Which pressure gives Sc2PBr (P4/mmm) a Fermi velocity of 2.875 ×10⁵ m/s, to a tolerance of 0.010 ×10⁵ m/s? Runs with PBE in CP2K settle the question. Results can be obtained at 0, 4, 8 and 12 GPa and at no other setting.

The search begins at 0 GPa, which gives 2.625 ×10⁵ m/s.

The search began at the end of the range. That first value was too low. So the remaining settings all lie on one side. Next comes 4 GPa, which gives 2.703 ×10⁵ m/s.

Drawing a straight line through the two latest results gives roughly 12.8 GPa. The run is made at 12 GPa, the nearest available, and returns 2.876 ×10⁵ m/s.

The result meets the target within the tolerance, and the search stops here, after three runs.